The ionisation energy of 9 films with (001) faces that contain tin is to be calculated with r2SCAN in GPAW, one candidate at a time, until one meets 4.4 eV within 0.1 eV.

The band gap of each candidate is known from earlier calculations and is listed in the following table.

```
candidate     crystal structure                     film  band gap (eV)
SrSnTe2(001)                  –  13 Å, Sn at the surface          0.940
SnSe(001)             rock salt                    9.0 Å          0.415
Si3Sn(001)                 Cmcm          6.0 Å, H-capped          1.676
SnO2(001)              P4_2/mnm                    8.0 Å          1.100
SiSn(001)                  Pmma         18.3 Å, H-capped          0.293
SnS2(001)                 Fd-3m                   10.5 Å          1.223
PtSnSe(001)               P2_13                    6.4 Å          0.846
GeSnO4(001)              I4_1/a                    8.0 Å          1.882
HfSnO4(001)              P2_1/c                    8.0 Å          3.005
```

Among films with (001) faces that contain tin, a larger band gap has mostly gone with a higher ionisation energy in earlier results, which helped direct the search.

The first candidate is PtSnSe(001), whose ionisation energy comes out as 5.4 eV. Since the result lies above the target, we turn to a crystal with a smaller band gap, namely SiSn(001) (0.293 eV), which yields 4.4 eV. The search thus ends with this crystal as the one that was sought.